The question is which of 11 crystals of space group Pmm2 that contain molybdenum has a Young's modulus of 240.1 GPa, within 10.0 GPa. The Young's modulus is calculated with PET-OMat-S in UPET 0.3.1, one candidate at a time.

The mean nearest-neighbour distance for each candidate, from earlier calculations:

```
candidate,mean nearest-neighbour distance (Å)
Co2NiMo,2.47
Nb3AlRhMo3,2.60
NbMoN2,2.20
TaMoN2,2.21
WMoN2,2.19
Ru5Mo3,2.69
VMoN2,2.11
CrMoN2,2.09
AgPtMo2,2.74
TiMoSi2,2.62
CoIrW5Mo,2.53
```

Among crystals of space group Pmm2 that contain molybdenum, a larger mean nearest-neighbour distance has mostly gone with a lower Young's modulus in earlier results. That guided the choice here.

For TiMoSi2, the first candidate, the result is 206.7 GPa.

Below the target. CoIrW5Mo has a smaller mean nearest-neighbour distance, 2.53 Å, and gives 291.6 GPa.

A linear estimate through the last two results puts the mean nearest-neighbour distance at about 2.58 Å. The nearest remaining crystal, Nb3AlRhMo3 at 2.60 Å, gives 235.6 GPa.

This is the crystal in question. The search is finished after three runs.